# How we picked a crystal by its minimum optical phonon frequency from crystals of space group Cm

Here the task was to find, among 15 crystals of space group Cm, a crystal with a minimum optical phonon frequency of 16 cm⁻¹ (tolerance 4 cm⁻¹). We worked through them one by one with PBE calculations in the unnamed code. From earlier calculations we already had the mean nearest-neighbour distance of each candidate, listed below.

| candidate | mean nearest-neighbour distance (Å) |
|---|---|
| Si5GeC2 | 1.933 |
| In4SbAs2P | 2.652 |
| Sc2GaInO6 | 1.996 |
| Si2Ge3Pb | 2.474 |
| GaIn2BiSb2 | 2.778 |
| Ga2In3As2P3 | 2.480 |
| Al5Sb2As2P | 2.490 |
| Sc2AlInN4 | 2.171 |
| Ga4SbAs2P | 2.459 |
| Al4SbAs2P | 2.458 |
| SnPb3TeSe3 | 2.975 |
| In2Ni3Sb2 | 2.597 |
| WMoSi2Ge2 | 2.642 |
| YAlIn2N4 | 2.056 |
| YGa3N4 | 2.001 |

Among crystals of space group Cm, earlier results showed a larger mean nearest-neighbour distance mostly going with a lower minimum optical phonon frequency, and that guided which candidate we picked. Our first calculation was for GaIn2BiSb2 and gave a minimum optical phonon frequency of 30 cm⁻¹. It was too high, so we went for a crystal with a larger mean nearest-neighbour distance. That was SnPb3TeSe3, at 2.975 Å, and it came out at 16 cm⁻¹. This was the crystal we wanted, so we stopped there.